### Biaxial strain in the (0001) plane required for a target minimum direct gap in MoSe2 (P6_3/mmc)

Target: a minimum direct gap of 1.397 eV for MoSe2 (P6_3/mmc), within 0.020 eV. Variable: biaxial strain in the (0001) plane. Method: r2SCAN in GPAW 26.7.0. The crystal structures were relaxed beforehand with PBE+D3(BJ). Runs are available only at -1.5, -0.75, 0, +0.75 and +1.5 %.

The first run, at 0 %, gives 1.549 eV. The result exceeds the target, but one point does not fix the direction. Second run at −0.75 %: 1.627 eV. By a linear estimate the target lies at about +1.46 %. The next run is at the nearest available setting, +1.5 %: 1.404 eV. The result lies within tolerance. Total: three runs.